The goal is to find the biaxial strain in the (11-20) plane at which the mean nearest-neighbour distance of AlInO3 (R3m) comes to 1.913 Å, give or take 0.002 Å. The tool for this is PBEsol, run in VASP. The calculations could be run only at -3, -2, -1 and 0 %.

We start at 0 %. The result is 1.939 Å.
So far the value is too high. Physics tells us that stretching a crystal usually moves its atoms apart. That points the search toward -2 %. The run there gives 1.914 Å.
This meets the target closely enough, and the search ends.